Goal of this search: a surface energy of 0.739 J/m² for Si2GeC (R3m), with a tolerance of 0.010 J/m². The setting varied is thickness of a film with (11-20) faces. Calculations use PBEsol in GPAW. Each run must use one of the listed settings. These are 5, 6.7, 8.4 and 10 Å.

We start at 10 Å. The result is 0.549 J/m². At the end of the range, the first run gave a value that is too low. That leaves settings on one side only. Next is 8.4 Å, which gives 0.626 J/m².

Right direction, too short a step. We go on to 6.7 Å and get 0.742 J/m². The result matches 0.739 J/m² within the tolerance. We stop here.

The table below lists every run described above, in the order in which it was made.

```json
[
  {"thickness (Å)": 10, "surface energy (J/m²)": 0.549},
  {"thickness (Å)": 8.4, "surface energy (J/m²)": 0.626},
  {"thickness (Å)": 6.7, "surface energy (J/m²)": 0.742}
]
```